For Co2Ir (CdI2 type), the pressure required to bring the Fermi velocity to 3.256 ×10⁵ m/s, within 0.009 ×10⁵ m/s, was established by a series of PBEsol calculations with VASP. Runs can be performed only at the settings 0, 5, 10 and 20 GPa, and no intermediate values are accessible.

A first run at 20 GPa gave 3.282 ×10⁵ m/s. The first run sat at the edge of the available settings and exceeded the target. The search therefore moved inward to 5 GPa, where the result was 3.201 ×10⁵ m/s. Since the target is bracketed by the runs at 5 GPa and 20 GPa, a run at 10 GPa, between the two, was performed, yielding 3.236 ×10⁵ m/s. Although the target of 3.256 ×10⁵ m/s is bracketed by the results for the neighbouring settings 10 GPa and 20 GPa, both deviate from it by more than the tolerance. The best agreement is found for 10 GPa, with 3.236 ×10⁵ m/s. By linear interpolation, the target would be reached at roughly 14.3 GPa.